We searched 9 crystals of space group P4/m for one with a density of 4.675 g/cm³ (within 0.200 g/cm³). Candidates were calculated one after another with r2SCAN in VASP.

The table below gives the known mean atomic mass of each candidate.

| candidate | mean atomic mass (u) |
|---|---|
| LaLuB4C4 | 40.52 |
| HfNb5B4 | 68.63 |
| HfTi5Si4 | 53.02 |
| HfTi5Ge4 | 70.83 |
| Ga4InAg3S8 | 60.86 |
| Hf5TiSi4 | 105.27 |
| LaYB4C4 | 31.91 |
| Li2BiAsO6 | 39.38 |
| HfTi5Sn4 | 89.27 |

For crystals of space group P4/m, earlier results indicated that the density is mostly higher where the mean atomic mass is higher. The choice was guided by this.

We started with HfTi5Si4, which gave 5.644 g/cm³. The value was above the target. We moved to a lower mean atomic mass and took Li2BiAsO6 (39.38 u), which gave 5.977 g/cm³. Li2BiAsO6 did not follow the rule of thumb: its result lay further from the target. The mean atomic mass was not all that mattered, so we kept going. Since the result was too high, we chose LaYB4C4, with a lower mean atomic mass (31.91 u). Its result was 4.839 g/cm³. The result was within the tolerance, and the search ended with this crystal.